Which of 11 crystals that contain bismuth has a band gap of 1.558 eV, to within 0.080 eV, is determined by calculating one candidate after another with PBE in SIESTA 5.4.2.

Known values of the mean atomic mass are collected for every candidate in the table below.

```json
[
  {"candidate": "SnBi2Te4", "structure": "Fmmm", "mean atomic mass (u)": 149.6},
  {"candidate": "Na2Bi2SO3", "structure": "Imm2", "mean atomic mass (u)": 68.0},
  {"candidate": "LaScAlBiO6", "structure": "R3", "mean atomic mass (u)": 51.6},
  {"candidate": "NbPb2BiO6", "structure": "Pmm2", "mean atomic mass (u)": 81.2},
  {"candidate": "Ca2AgBiO4", "structure": "Pmc2_1", "mean atomic mass (u)": 57.6},
  {"candidate": "GeBiSbTe4", "structure": "I-4m2", "mean atomic mass (u)": 130.5},
  {"candidate": "Ga4Bi3P", "structure": "P-43m", "mean atomic mass (u)": 117.1},
  {"candidate": "TaCd2BiO6", "structure": "R-3", "mean atomic mass (u)": 71.1},
  {"candidate": "AlCo2Bi", "structure": "P2_1", "mean atomic mass (u)": 88.5},
  {"candidate": "BiSbSe3", "structure": "Pmc2_1", "mean atomic mass (u)": 113.5},
  {"candidate": "Al6BiSbAs4", "structure": "C222", "mean atomic mass (u)": 66.0}
]
```

For crystals that contain bismuth, a higher mean atomic mass has been found in earlier results to go mostly with a smaller band gap, and the selection was guided accordingly.

The search is started with LaScAlBiO6, which gives 2.425 eV.

Since the value is too high, the search moves to a higher mean atomic mass. For NbPb2BiO6, with 81.2 u, 1.565 eV is obtained.

This is within the tolerance of the target, 1.558 eV, and this crystal is therefore identified as the one sought. The search ended after two runs.